**Comparing crystals that contain magnesium against a target minimum direct gap**

Calculations with RPBE, run in GPAW 26.7.0, are made one candidate at a time to find which of 12 crystals that contain magnesium reaches a minimum direct gap of 2.81 eV, within 0.10 eV. Structural relaxation was done beforehand, with PBE.

Already available for all candidates is the mean atomic mass, shown in the table.

| candidate | mean atomic mass (u) |
|---|---|
| MgMn2Te3 (P-3m1) | 86 |
| MgCd2Te3 (P3m1) | 105 |
| MgTi2O5 (Cmcm) | 25 |
| Mg2SiO4 (I4/mmm) | 20 |
| Mg5PbTe5Se (P3m1) | 87 |
| Mg7ZnO8 (P2/m) | 23 |
| Mg2TiSiO6 (R3) | 22 |
| MgSnO2 (Pm) | 44 |
| MgSn5O6 (Cm) | 59 |
| Mg2HfTiO6 (Pmm2) | 37 |
| MgZn3O4 (Pm-3m) | 36 |
| Mg3ZnO4 (Imm2) | 25 |

For crystals that contain magnesium, earlier results suggest that the mean atomic mass and the minimum direct gap tend to move in opposite directions. Candidates with a higher mean atomic mass are therefore expected to have a smaller minimum direct gap. For MgSnO2, the first candidate, the calculated minimum direct gap is 2.15 eV. To bring the value up, the search moves to a lower mean atomic mass. With 25 u, MgTi2O5 is chosen, and it gives 2.78 eV. This crystal meets the target within the tolerance, which ends the search after two runs.